For SiC (zinc blende), the biaxial strain in the (110) plane that gives a maximum zone-centre phonon frequency without LO shift of 838.6 cm⁻¹, within 2.0 cm⁻¹, is sought with PBEsol calculations in GPAW. Available settings for runs: -2.25, -1.5, -0.75 and 0 %, and none in between.

The first run, at 0 %, gives 787.8 cm⁻¹. The first run sat at the edge of the settings and fell short. Only one side is left to try. -1.5 % comes next and yields 821.2 cm⁻¹.

A linear estimate from the last two runs puts the target near -2.28 %. The closest setting, -2.25 %, yields 837.4 cm⁻¹. That meets the target: at -2.25 %, the result is 837.4 cm⁻¹, against 838.6 cm⁻¹, after three runs.